## Step by step: setting the basal-plane lattice thermal conductivity at 300 K of NaNbS2 (P6_3/mmc) with the strain along [0001] under uniaxial stress

We look for the strain along [0001] under uniaxial stress at which NaNbS2 (P6_3/mmc) has a basal-plane lattice thermal conductivity at 300 K of 19.1 W/(m K). A result within 0.1 W/(m K) of this counts as a match. All runs use PBEsol in Quantum ESPRESSO. We cannot choose any setting we like here. The only ones we can run are -1.5, -1, -0.5 and 0 %.

We begin at 0 %. This first run gives 18.6 W/(m K).

With -1 %, the next run gives 19.2 W/(m K). We chose this setting because the first run, made at one end of the range, gave a value that was too low, which leaves only the settings on one side. We have reached 19.1 W/(m K) within the tolerance, and the search ends here.